### Searching among sheets that contain tin for a crystal with a chosen minimum direct gap

Among 13 sheets that contain tin, one with a minimum direct gap of 2.744 eV within 0.080 eV is sought. The calculations use PBEsol in SIESTA 5.4.2, one candidate at a time. Listed here is mean nearest-neighbour distance for the candidates, as found in earlier calculations.

```
candidate,mean nearest-neighbour distance (Å)
MgSn3O4,2.113
CaSnI2F2,2.694
SnSb2Te4,3.060
SnTe,2.922
ScSnSbTe4,2.993
Sn2Se3S,2.672
ZrSnS4,2.560
SnS2,2.595
SnIBr,3.055
Sn2Pb2P2IBr,2.741
SnO2,2.127
GeSnI2F2,2.685
SnSe2,2.740
```

For sheets that contain tin, earlier results indicate that minimum direct gap mostly falls where mean nearest-neighbour distance is larger. The search uses this to pick candidates.

Starting with Sn2Se3S, the calculation gives 0.911 eV. Since the result is too low, MgSn3O4 is chosen next for its smaller mean nearest-neighbour distance of 2.113 Å, and it gives 2.757 eV. That matches 2.744 eV closely enough, so the search stops after two runs.